Here the task is to find, among 12 crystals that contain zinc, a crystal with an effective hole mass of 0.87 mₑ, within 0.03 mₑ. The effective hole mass is calculated in CP2K with rev-vdW-DF2, candidate by candidate. Previous calculations provide the band gap for all candidates.

```
candidate   structure  band gap (eV)
MgSc4ZnSe8      F-43m          0.487
ZnIn2Se4          I-4          0.810
MgZn3Se4        P-43m          1.278
Mg3ZnSe4         R-3m          0.675
ZnAlInSe4         I-4          1.343
Zn3CdTe4        P-43m          0.830
ZnCd3Te4         P3m1          0.432
SrZn2P2         P-3m1          0.722
ZnCdAsPS6          P1          1.465
Zn2Cd2SeS3       P3m1          0.930
Mg3ZnSe4        P-43m          1.898
Zn3MoN4        Pmn2_1          2.087
```

Earlier results for crystals that contain zinc show that those with a larger band gap mostly have a larger effective hole mass. This relation guides the choice among the candidates. For MgSc4ZnSe8, the first candidate, the calculated effective hole mass is 0.34 mₑ. Too low a result calls for a larger band gap. The choice falls on ZnAlInSe4, whose band gap is 1.343 eV, and it gives 0.31 mₑ. Contrary to the rule of thumb, the result for ZnAlInSe4 moved away from the target. The band gap does not settle the matter, so further candidates follow. To raise the value, a crystal with a larger band gap is needed. Zn3MoN4, with 2.087 eV, gives 1.51 mₑ. Since the value is too high, ZnCdAsPS6 is chosen next for its smaller band gap of 1.465 eV. It yields 0.88 mₑ. It is thus the crystal that was looked for.